We have 9 crystals that contain zinc and want one with a formation energy of −1.791 eV/atom, give or take 0.080 eV/atom. The formation energy is calculated with WC, using SIESTA, for one crystal at a time. The following table gives the volume per atom for each candidate, as obtained in earlier calculations.

```
candidate         volume per atom (Å³)
MgZn4CdO6 (R3)                  12.411
CaZnO2 (Pmmn)                   11.547
Zn3MoN4 (P2_1)                  12.360
Zn3CdO4 (Amm2)                  13.229
ZnHg3Se4 (P3m1)                 27.643
Ba2ZnB2O6 (R-3m)                12.300
K4ZnAs2 (C222_1)                32.693
BaSrZn2O4 (Amm2)                14.492
Mn3Zn2O8 (C2/m)                 10.093
```

Earlier results for crystals that contain zinc suggest a trend: a larger volume per atom usually comes with a higher formation energy. The choice of candidates follows this trend. We start with Zn3MoN4. Its formation energy is −0.299 eV/atom. The result is above the target, so the next candidate should have a smaller volume per atom. We take Mn3Zn2O8, whose volume per atom is 10.093 Å³, and get −1.867 eV/atom. So this crystal fits the target within the tolerance, and we stop here.